Among 9 crystals of space group R3m, we look for a density of states near the Fermi level of 0.21 states/eV per atom, within 0.02 states/eV per atom. Calculations with PBE in SIESTA test the candidates one after another. The structures were relaxed beforehand with rev-vdW-DF2, a different method.

Each candidate comes with a known mean atomic mass:

| candidate | mean atomic mass (u) |
|---|---|
| PbSnS3 | 84.4 |
| NiPt3S4 | 96.5 |
| SiSnPbC | 91.5 |
| NiPtS2 | 79.5 |
| NiPt3Te4 | 144.3 |
| SnPbTeC | 116.4 |
| InB4As5 | 53.3 |
| NiPt3Se4 | 120.0 |
| GaB4As5 | 48.8 |

Among crystals of space group R3m, a higher mean atomic mass mostly goes with a higher density of states near the Fermi level. Earlier results show this. We use it to pick the next candidate.

First up: SiSnPbC, with a density of states near the Fermi level of 0.28 states/eV per atom.

Above target, so the search turns to a lower mean atomic mass. NiPtS2 has 79.5 u and gives 0.59 states/eV per atom.

NiPtS2 did not follow the trend. Its result lies further from the target. Clearly mean atomic mass is only part of the picture. The search goes on. Since the value exceeds the target, I took GaB4As5, whose mean atomic mass is lower at 48.8 u. The result was 0.05 states/eV per atom.

The linear estimate is a mean atomic mass of about 57.9 u. Nearest among the rest is InB4As5, with 53.3 u. Its result is 0.20 states/eV per atom.

It meets the tolerance. This crystal is the answer, found after four runs.